Which of 12 crystals that contain tin has a maximum zone-centre phonon frequency without LO shift of 811 cm⁻¹, within 30 cm⁻¹? We calculate the maximum zone-centre phonon frequency without LO shift one candidate at a time with PET-OMAD-S in UPET. The following table gives the known mean atomic mass of every candidate.

| candidate | structure | mean atomic mass (u) |
|---|---|---|
| GaCu6Sn | Pmm2 | 71.21 |
| Si2GeSn3 | Imm2 | 80.82 |
| SnPb4TeSe4 | R3m | 139.10 |
| Si3SnC4 | P3m1 | 31.38 |
| Au2SnBi | P-6m2 | 180.41 |
| SiSn | Imm2 | 73.40 |
| Cu5PdSn6 | P-3m1 | 94.70 |
| HgSnTeS | Pmm2 | 119.74 |
| AgPd2Sn | F-43m | 109.86 |
| GeSn2Se2S | P3m1 | 83.34 |
| Ge4SnSe4S | C2/m | 75.72 |
| Si2SnPbO8 | Cmmm | 42.51 |

Earlier results for crystals that contain tin show that a higher mean atomic mass mostly goes with a lower maximum zone-centre phonon frequency without LO shift, which guides the choice of candidates.

1. Starting with SiSn, we obtain a maximum zone-centre phonon frequency without LO shift of 412 cm⁻¹.
2. The value is too low. Next comes Si2SnPbO8, with a lower mean atomic mass of 42.51 u, giving 791 cm⁻¹.

This is the crystal sought, and the search ends after two runs.